### Selecting one of the crystals of space group Cm by longitudinal speed of sound

Among 9 crystals of space group Cm, I searched for one with a longitudinal speed of sound within 0.100 km/s of 5.394 km/s, calculating the candidates one at a time with MACE-MPA-0+D3(BJ) in MACE 0.3.16. The table below lists the mean nearest-neighbour distance of each candidate, taken from earlier calculations.

| candidate | mean nearest-neighbour distance (Å) |
|---|---|
| Ag2HgSiTe3Se | 2.53 |
| AlGa3In2Sb2As4 | 2.52 |
| AlGa2InS6 | 2.32 |
| Hg7Te5SeS | 2.73 |
| InSb3Te4Se2 | 2.88 |
| Mg2ScGa3O8 | 1.95 |
| HgCdTe2 | 2.83 |
| AlGaIn8As10 | 2.57 |
| Ga3InO6 | 1.89 |

I relied on a trend seen in earlier results for crystals of space group Cm: where the mean nearest-neighbour distance is larger, the longitudinal speed of sound mostly falls.

The first candidate is Ag2HgSiTe3Se, and its longitudinal speed of sound comes out as 2.946 km/s. Since the result is too low, the next candidate has a smaller mean nearest-neighbour distance. I chose Mg2ScGa3O8 (1.95 Å), which gives 7.217 km/s. Since the result is too high, the next candidate has a larger mean nearest-neighbour distance. I chose AlGa2InS6 (2.32 Å), which gives 5.406 km/s. This crystal is the one I was looking for.